Using PET-MAD-S 1.6 in UPET, we will search for the strain along [001] under uniaxial stress at which the transverse strain of Al4CuRu (P2_1/m) comes to 0.5 %, allowing a deviation of 0.1 %. Before you choose, check which settings are available. The calculations exist only for -3, -1.5, +1.5 and +3 %.

At +1.5 %, the first run comes out at -0.4 %. So far the value is too low. Since a crystal that is stretched in one direction usually shrinks across it, the next setting should lie on the side this points to, so we try -1.5 %. It gives 0.5 %. This result is close enough to the target of 0.5 %, and the search stops here after two runs.